# Finding the pressure that gives PbF4 (I4/mmm) a chosen electronic permittivity

I tried to determine the pressure at which PbF4 (I4/mmm) reaches an electronic permittivity of 3.255, allowing a deviation of 0.020. All runs were done with PBE+D3(BJ) in Quantum ESPRESSO 7.5. The settings available to me were 0, 2, 4 and 8 GPa, and no others.

I started at 0 GPa and got 3.027.

Since I had started at one end of the range and the result was too low, I could only move in one direction. I chose 4 GPa next, and it gave 3.251. I reached the target at 4 GPa with a value of 3.251, after two runs.